Tuning the band gap of GaN (zinc blende) by pressure

For GaN (zinc blende) I looked for the pressure that gives a band gap of 1.598 eV, accepting a deviation of up to 0.008 eV. The calculations were done with PBE in VASP. My runs are limited to 0, 1.5, 3 and 4.5 GPa.

Starting point: 0 GPa, with a result of 1.544 eV. I began at one end of the available settings. The value was too low, so the only settings left to try were on one side, and I continued with 3 GPa. It gave 1.654 eV. A linear estimate from the last two points puts the target near 1.5 GPa. I ran the closest setting, 1.5 GPa, and got 1.600 eV. This is close enough to the target of 1.598 eV, and the search ends after three runs.

I list the runs here in the sequence in which I carried them out.

| pressure (GPa) | band gap (eV) |
|---|---|
| 0 | 1.544 |
| 3 | 1.654 |
| 1.5 | 1.600 |